Dependence of the band gap of Cd2TeS (P3m1) on biaxial strain in the (0001) plane

A target band gap of 1.313 eV for Cd2TeS (P3m1), within 0.005 eV, is approached by varying the biaxial strain in the (0001) plane, with each run computed using B3LYP in VASP 6.6.1. Structural relaxation was performed separately, using PBEsol, before the properties were computed. The accessible settings were limited to 0, +1.5, +3 and +4.5 %, and no intermediate values were considered.

At 0 %, a value of 1.266 eV is obtained. The value from the first run at an extreme setting was found to be too low, which left settings on one side only. +3 % was taken next and gave 1.342 eV.

Linear estimation based on the last two runs gives a setting of about +1.9 %. The run at +1.5 %, the closest available, results in 1.314 eV. This result is within the tolerance, so the search was concluded.

The runs are summarized below in chronological order.

| strain (%) | band gap (eV) |
|---|---|
| 0 | 1.266 |
| 3 | 1.342 |
| 1.5 | 1.314 |